### Finding the biaxial strain in the (111) plane at which ScS (rock salt) reaches a given volume per atom

The task is to find the biaxial strain in the (111) plane for which the volume per atom of ScS (rock salt) equals 18.03 Å³, allowing 0.03 Å³. Runs are done with r2SCAN in the unnamed code. Only 0, +1, +2 and +3 % can be run, and nothing else is available.

The first calculation, at 0 %, comes out at 17.66 Å³. +2 % next, because the value is too low and stretching a crystal usually gives it more volume. Result: 18.02 Å³. This is close enough to 18.03 Å³, so the search ends here, after two runs.